## Search among films that contain zinc for a target surface energy

The question addressed was which of 11 films that contain zinc would have a surface energy of 1.50 J/m² with a tolerance of 0.05 J/m². Calculations with PBEsol+D3(BJ) in SIESTA were performed on one candidate at a time.

For each candidate, the mean nearest-neighbour distance obtained in earlier calculations is listed in the table that follows.

| candidate | crystal structure | film | mean nearest-neighbour distance (Å) |
|---|---|---|---|
| CdZnS2(11-20) | P3m1 | 3.9 Å | 2.3230 |
| ZnSe(110) | zinc blende | 12.0 Å | 2.4212 |
| ZnCdO2(100) | Pmn2_1 | 5.1 Å | 1.9897 |
| Zn3Cd2S5(11-20) | R3m | 7.8 Å | 2.3313 |
| Zn3SeS2(100) | Imm2 | 9.6 Å | 2.3136 |
| Mg4ZnO5(001) | Immm | 14.8 Å | 2.0649 |
| ZnCdSe2(11-20) | R3m | 4.1 Å | 2.4478 |
| ZnO(001) | rock salt | 6.4 Å | 2.1032 |
| MgZnO2(11-20) | P3m1 | 9.8 Å | 1.9326 |
| ZnHgF4(100) | Cmmm | 10.5 Å | 2.0755 |
| Zn2AsBr(11-20) | R3m | 6.1 Å | 2.4027 |

Earlier work on films that contain zinc had shown a general tendency for a larger mean nearest-neighbour distance to accompany a lower surface energy, and the search followed this tendency.

The first calculation, for Zn3SeS2(100), yielded 0.82 J/m².

As the value fell short of the target, the next candidate was ZnO(001), whose mean nearest-neighbour distance was smaller at 2.1032 Å. The result was 1.47 J/m².

This crystal matched the target of 1.50 J/m², and the search ended after two runs.